At which share of Li replaced by Na does the density of LiF (rock salt) reach 2.632 g/cm³, within 0.009 g/cm³? Calculations with PBE+D3(BJ) in GPAW 26.7.0 answer this. A run can be set up at 0, 33.3, 66.7 and 100 %, but not at any other setting.

The search starts at 33.3 %. The result is 2.686 g/cm³. That is too high. One run does not show which way to go, so a second run is made at 100 %. It gives 2.819 g/cm³. A linear estimate from the last two runs points to about 6 %. The closest setting on offer is 0 %. It gives 2.633 g/cm³. That lies within the tolerance around the target of 2.632 g/cm³. The search stops here.

For reference, the runs described so far are listed below in their original order.

| share replaced (%) | density (g/cm³) |
|---|---|
| 33.3 | 2.686 |
| 100 | 2.819 |
| 0 | 2.633 |